At what pressure does the elastic constant C11 of BaSe (rock salt) reach 101 GPa, to within 3 GPa? This is answered with a series of PBEsol calculations in Quantum ESPRESSO 7.5. Only the settings 0, 1.5, 3 and 6 GPa are available for runs in this workflow.

The search begins with a run at 0 GPa. The result is 94 GPa.
With the first run at the limit of the range giving too low a value, the remaining settings all lie on one side of it. Of these, 1.5 GPa is taken next. The result is 111 GPa.
Between 0 GPa and 1.5 GPa, which are neighbours among the available settings, the result passes through 101 GPa without either run landing within the tolerance. The closest result is 94 GPa, from 0 GPa. Interpolating linearly gives an estimate of about 0.6 GPa.